## Search over strain along [110] under uniaxial stress for a target uniaxial stress in ZrCu (CsCl type)

We look for the strain along [110] under uniaxial stress that gives ZrCu (CsCl type) a uniaxial stress of −0.723 GPa, to within 0.100 GPa, using PBE in CP2K 2026.2. We can run the calculations only at -1.6, -0.8, +0.8 and +1.6 %.

At +1.6 % the calculation returns 1.214 GPa.

So far the value is too high, and more stretching needs more tensile stress. This points to −0.8 % as the next setting. It gives −0.676 GPa.

The value is close enough to −0.723 GPa, so the search closes after two runs.